## Searching crystals that contain molybdenum for a target formation energy

For 11 crystals that contain molybdenum, PBE+D3(BJ) calculations in GPAW 26.7.0 determine the formation energy one crystal at a time until one matches −0.182 eV/atom within 0.030 eV/atom. We already know the mean atomic mass of every candidate, as the following table shows.

<table>
<tr><th>candidate</th><th>structure</th><th>mean atomic mass (u)</th></tr>
<tr><td>WMoSe3S</td><td>Cm</td><td>91</td></tr>
<tr><td>ZrMo2S6</td><td>Cm</td><td>53</td></tr>
<tr><td>TiNbMo2S8</td><td>P3m1</td><td>49</td></tr>
<tr><td>ZrW2MoS8</td><td>P-6m2</td><td>68</td></tr>
<tr><td>MoSnSeS3</td><td>Pm</td><td>65</td></tr>
<tr><td>WMo3Se2S6</td><td>P-6m2</td><td>68</td></tr>
<tr><td>ZrMoPI</td><td>Pmm2</td><td>86</td></tr>
<tr><td>WMoTe4</td><td>C2/m</td><td>132</td></tr>
<tr><td>ReMoSe4</td><td>P-6m2</td><td>100</td></tr>
<tr><td>WMo3Te2SeS5</td><td>Pm</td><td>81</td></tr>
<tr><td>VMoTe2S2</td><td>P-6m2</td><td>78</td></tr>
</table>

Earlier results for crystals that contain molybdenum show that those with a higher mean atomic mass mostly have a higher formation energy. This guides the choice among the candidates.

MoSnSeS3 comes first and gives a formation energy of −0.538 eV/atom. Too low, so we choose WMoSe3S, whose mean atomic mass is higher at 91 u. Its result is −0.716 eV/atom. Against the rule of thumb, WMoSe3S lands further from the target. The mean atomic mass alone does not decide the outcome. Since the value is too low, we move to a higher mean atomic mass and calculate WMoTe4 (132 u), which yields −0.184 eV/atom. This crystal meets the target, and the search ends.